Among 11 crystals that contain silicon, we seek one with an effective hole mass of 2.66 mₑ, allowing a deviation of 0.10 mₑ. Each candidate is calculated separately with r2SCAN, using VASP. Structural relaxation was done in a separate, earlier step with PBEsol, and the values here were computed on the resulting structures. For each candidate, the band gap is already available from earlier calculations and is collected in the table that follows.

| candidate | structure | band gap (eV) |
|---|---|---|
| Si3Ge7 | R3m | 0.669 |
| Li4SiGeO6 | Cm | 4.903 |
| Si3GeSn2 | Cm | 0.377 |
| SnSiO4 | I4_1/amd | 3.052 |
| TiSiC2 | R3m | 1.553 |
| Si3SnO8 | Cmmm | 4.198 |
| Hf2SiGeO8 | P-1 | 3.458 |
| Si9Ge | Cm | 0.759 |
| TiSiO4 | Pmn2_1 | 2.083 |
| SiGe2SnO8 | P3m1 | 3.470 |
| Sc2GaInSi4O14 | C2 | 4.558 |

For crystals that contain silicon, earlier results show that the band gap and the effective hole mass mostly rise together, with a larger band gap usually meaning a larger effective hole mass. This pattern guided which candidates were tried.

Calculating Si3Ge7 first yields an effective hole mass of 0.12 mₑ.

Being below the target, this calls for a larger band gap. The next candidate is therefore Li4SiGeO6, whose band gap of 4.903 eV leads to 2.59 mₑ.

This crystal is therefore the one the search was looking for, found after two runs.